A crystal with an isotopically pure lattice thermal conductivity at 300 K of 21 W/(m K), within a tolerance of 1 W/(m K), is sought among 8 crystals of space group I-4m2. Calculations are performed one crystal at a time, with PBEsol in VASP.

The table below lists the Debye temperature of the candidates, as determined in earlier calculations.

```
candidate    elastic Debye temperature (K)
MgZn2Te3                               206
Ga3SbP2                                348
ZnCd2Se3                               205
AlGa2In2Sb5                            229
Cd3Te2S                                173
MgHg2S3                                192
ZnCd2Te3                               178
ZnCd2S3                                251
```

Earlier results for crystals of space group I-4m2 show that those with a higher Debye temperature mostly have a higher isotopically pure lattice thermal conductivity at 300 K. This is used to guide the choice of candidates.

Cd3Te2S was calculated first and yielded 4 W/(m K).

To bring the value up, the next pick had a higher Debye temperature. It was Ga3SbP2, whose Debye temperature was 348 K, and the result was 21 W/(m K).

The result lies within the tolerance, and the crystal is taken as the one that was looked for.